At which biaxial strain in the (100) plane does the mean nearest-neighbour distance of SrSi (Cmcm) come to 2.8672 Å, to within 0.0020 Å? We answer this question with PBE calculations in GPAW. The admissible settings for a run are -1.2, 0, +1.2 and +2.4 %. No other values can be treated.

The calculation at 0 %, our starting point, gives 2.8804 Å. As the value found so far is too high and stretching a crystal usually moves its atoms apart, the search continues with −1.2 %. The result at this setting is 2.8677 Å. The result therefore meets the target within the tolerance. In total, two runs were needed.